## Locating the biaxial strain in the (001) plane at which MgZnO2 (P4/mmm) reaches a set density

Using VASP 6.6.1 with PBE, we vary the biaxial strain in the (001) plane for MgZnO2 (P4/mmm) until its density comes to 4.98 g/cm³, within 0.01 g/cm³. The available runs cover 0, +1, +2 and +3 % and no other settings.

At 0 %, the first result is 5.10 g/cm³.

The current result is too high, and stretching a crystal usually lowers its density. The search accordingly continues with +1 % and obtains 5.04 g/cm³.

A linear estimate from the last two runs puts the target near +2.0 %. We run at +2 %, the closest available setting, and obtain 4.98 g/cm³.

That meets the target of 4.98 g/cm³ within the tolerance. The search ends after three runs.